Among crystals of three elements, a crystal with the right density

One of 14 crystals of three elements is wanted with a density of 4.52 g/cm³, within 0.20 g/cm³. Candidates are calculated one at a time with PBE, using VASP. The table below lists the mean atomic mass of each candidate, which is already known.

| candidate | mean atomic mass (u) |
|---|---|
| Lu2AsP (P4/mmm) | 113.96 |
| Zr2AlN3 (P-3m1) | 41.91 |
| Al3S4I (I4) | 42.01 |
| In2Te2O (P6/mmm) | 100.17 |
| HgRhSi (P4/nmm) | 110.53 |
| La2NbO5 (I4mm) | 56.34 |
| ZrNb3N (P-6m2) | 76.79 |
| Zn2BeO3 (P4mm) | 31.29 |
| Mg2CdO3 (Cmmm) | 34.84 |
| Mg2Ti2O3 (C2) | 27.48 |
| ZnCdSe2 (P-4m2) | 83.93 |
| LiW6S (Fm-3m) | 142.75 |
| CaHfO (P4/mmm) | 78.19 |
| SrAg2B2 (I4/mmm) | 65.00 |

Among crystals of three elements, the mean atomic mass and the density tend to rise together in earlier results, so a higher mean atomic mass points to a higher density. This helps decide where to look. The calculation begins with Zr2AlN3 and returns 6.30 g/cm³. That is too high, so the next candidate should have a lower mean atomic mass: Mg2Ti2O3, with 27.48 u. It gives 4.18 g/cm³. Following a straight line through the last two points leads to a mean atomic mass of about 29.79 u. The best match left is Zn2BeO3, with 31.29 u, and the calculation returns 4.04 g/cm³. Contrary to the rule of thumb, Zn2BeO3 lands further from the target, a reminder that the mean atomic mass does not tell the whole story. The search continues from here. Since the value is below the target, the search moves to a crystal with a higher mean atomic mass, namely Mg2CdO3 (34.84 u), which gives 4.61 g/cm³. The result sits close enough to the target to settle the matter, and the search ends with this crystal after four runs.